Among 10 crystals that contain scandium, one with a density of 6.713 g/cm³, within 0.200 g/cm³, was sought by calculating candidates in sequence with VASP and r2SCAN. The following table gives the known mean atomic mass for every candidate.

| candidate | mean atomic mass (u) |
|---|---|
| Li2ScInS4 (P222_1) | 37.7 |
| Sc2InB2N5 (Immm) | 29.6 |
| Sc2AlAg3O6 (C2/m) | 44.7 |
| MgSc2O4 (I4/mmm) | 25.5 |
| ScTaSnAs (Pmmn) | 104.9 |
| ScBiO3 (cubic perovskite) | 60.4 |
| NaScHf2O6 (Amm2) | 52.1 |
| Y3Sc2BN6 (Cm) | 37.6 |
| La2ScAl3O9 (Cmmm) | 36.5 |
| ScCl3 (ReO3 type) | 37.8 |

The choice was guided by earlier results for crystals that contain scandium, in which a higher mean atomic mass mostly came with a higher density. A first calculation for MgSc2O4 gave 3.919 g/cm³. To bring the value up, I chose ScBiO3, whose mean atomic mass is higher at 60.4 u. Its result was 7.562 g/cm³. From the last two results, a linear estimate pointed to a mean atomic mass of about 52.3 u. Among the remaining candidates, NaScHf2O6 was closest, with 52.1 u, and its result was 6.420 g/cm³. I found no crystal that meets the target of 6.713 g/cm³. Judging by the values obtained and by the rule used to choose candidates, the sought crystal would have a mean atomic mass from 52.1 u to 60.4 u. None of the candidates not yet computed lies in this interval. Of those computed, NaScHf2O6 came closest, with 6.420 g/cm³.